Finding the biaxial strain in the (001) plane that gives TiWO5 (Pmn2_1) a chosen band gap

Calculations with PBE, run in VASP, can tell us at which biaxial strain in the (001) plane the band gap of TiWO5 (Pmn2_1) comes to 1.329 eV, within a tolerance of 0.030 eV. The calculations can only be carried out at a fixed set of settings, namely -1.6, -0.8, 0, +0.8 and +1.6 %.

The first run, at 0 %, gives 1.219 eV. Since the result lies below the target and one run says nothing about the trend, a second run follows at +1.6 %. The result is 1.461 eV. A linear estimate from the last two runs puts the target near +0.73 %. The nearest setting we can use is +0.8 %, and it yields 1.343 eV. That result lies within the tolerance, and the search ends here, after three runs.